We have 10 crystals that contain silicon and want one with a density of 10.64 g/cm³, allowing 0.30 g/cm³. Calculations with r2SCAN in GPAW 26.7.0 are made for one candidate at a time.

For every candidate the mean atomic mass is known beforehand, and we list it below.

| candidate | structure | mean atomic mass (u) |
|---|---|---|
| Li2CdSiS4 | I-4 | 35.33 |
| Pd5IrSi2Ge | Amm2 | 94.79 |
| HfNiRu2Si4 | Pm | 68.96 |
| Mg7CdSi4 | P-43m | 32.91 |
| CoNi2PdSi2Ge2 | Pmm2 | 60.52 |
| SiGe | P-3m1 | 50.36 |
| Ti3TaSi4Ge4 | C2 | 60.62 |
| HfW2Si6 | C222 | 79.41 |
| Hf2SiGeO8 | C2/m | 48.81 |
| HfSi2 | P6/mmm | 78.22 |

Among crystals that contain silicon, a higher mean atomic mass has mostly gone together with a higher density in earlier results, and this guides our choice. Our first candidate, Hf2SiGeO8, has a density of 7.66 g/cm³. Since we are below the target, we choose a crystal with a higher mean atomic mass. HfSi2, at 78.22 u, gives 8.00 g/cm³. Too low, then, and so the next candidate should have a higher mean atomic mass. We take Pd5IrSi2Ge (94.79 u) and find 10.70 g/cm³. That is close enough to the target of 10.64 g/cm³, so this crystal is our answer.